Biaxial strain in the (110) plane as a handle on the volume per atom of Cu (fcc)

In this exercise, the biaxial strain in the (110) plane is varied until the volume per atom of Cu (fcc) lies within 0.040 Å³ of 12.057 Å³. The volume per atom is calculated with PBE in VASP. Keep in mind that calculations are possible at -3, -1.5, 0, +1.5 and +3 % only.

At 0 %, the first run gives 11.977 Å³. So far the result is too low, and it is known that stretching a crystal usually gives it more volume. The search therefore continues with +1.5 % and obtains 12.194 Å³. No setting meets the tolerance. The target of 12.057 Å³ lies between the results for 0 % and +1.5 %, two neighbouring settings, but neither is close enough. The closer one is 0 %, with 11.977 Å³. A straight line between the two results reaches 12.057 Å³ at about +0.6 %.